Determination of the pressure that yields a target minimum direct gap in InAlN2 (P-4m2)

Calculations with TASK in GPAW 26.7.0 are used to find the pressure at which the minimum direct gap of InAlN2 (P-4m2) is 2.11 eV, within 0.01 eV. Prior to these calculations, all structures were relaxed with PBEsol. Within the present scheme, calculations are possible exclusively at 0, 1.5, 3 and 6 GPa.

The initial run is made at 6 GPa and yields 2.26 eV.

The search began at an extreme of the available settings. The value obtained there was too high, which leaves only settings on one side. Of these, 3 GPa is taken next and gives 2.19 eV.

Linear estimation from the last two results places the target near -0.4 GPa. The closest setting available is 0 GPa, where the value is 2.11 eV.

This value meets the target of 2.11 eV within the tolerance, and no further run is needed.

All runs discussed in this section are summarised in the table below, in the order of execution.

```
pressure (GPa)  minimum direct gap (eV)
6                                  2.26
3                                  2.19
0                                  2.11
```